Using VASP with PBEsol, I determine which of 11 crystals of space group Pmm2 has a density of 7.9 g/cm³, to within 0.3 g/cm³, by calculating one candidate after another.

The mean atomic mass is already known for each candidate:

\begin{tabular}{lr}
\hline
candidate & mean atomic mass (u) \\
\hline
CoNiSiGe & 54.6 \\
Cu4AuPd3 & 96.3 \\
KGaTeO & 63.1 \\
SrHf7 & 167.1 \\
SrHgAsBr & 110.8 \\
CdHg3Te3Se & 147.0 \\
CrFeAuPt & 125.0 \\
Cu5AgSn2 & 82.9 \\
Al2InBSb2P2 & 60.6 \\
AlIn5Sb2As4 & 95.4 \\
Si3GeC4 & 25.6 \\
\hline
\end{tabular}

Guide for the search: among crystals of space group Pmm2, earlier results show that a higher mean atomic mass mostly comes with a higher density.

1. I start with SrHf7. Its density comes out as 12.1 g/cm³.
2. The value is above the target. I move to CrFeAuPt, whose mean atomic mass is lower (125.0 u), and obtain 14.7 g/cm³.
3. The result for CrFeAuPt moved away from the target, against the rule of thumb. The mean atomic mass is clearly not all that counts. I continue the search. With the result above the target, I go to a lower mean atomic mass and calculate CoNiSiGe (54.6 u). It gives 7.7 g/cm³.

This crystal is the one I was looking for, so the search ends here.